The aim here is to find the strain along the line at right angles to a shortest lattice vector under uniaxial stress that gives InS (single layer) a band gap of 1.65 eV, within 0.01 eV. All runs use PBE+D2, in Quantum ESPRESSO 7.5. These calculations start from structures relaxed with PBE. The calculations cover only the settings -1.6, -0.8, 0, +0.8 and +1.6 %.

The first setting is −0.8 %. It gives 1.74 eV.
This is above the target. A second run, at +0.8 %, is needed to find the direction. It gives 1.65 eV.
This lies close enough to the target of 1.65 eV. The search stops after two runs.